TiNbMo2S8 (P3m1): finding the biaxial strain in the (0001) plane that gives a chosen mean nearest-neighbour distance

This search looks for the biaxial strain in the (0001) plane that brings the mean nearest-neighbour distance of TiNbMo2S8 (P3m1) to 2.427 Å, with a tolerance of 0.001 Å, using GFN1-xTB calculations run in tblite. We were able to run the calculations at -1, 0, +1 and +2 %, and at no other settings.

Starting at -1 %, we obtain 2.419 Å.

Because stretching a crystal usually moves its atoms apart, a result that is too low tells us which side of the range to try next. We therefore choose 0 % and obtain 2.427 Å.

This lies within the tolerance, which completes the search.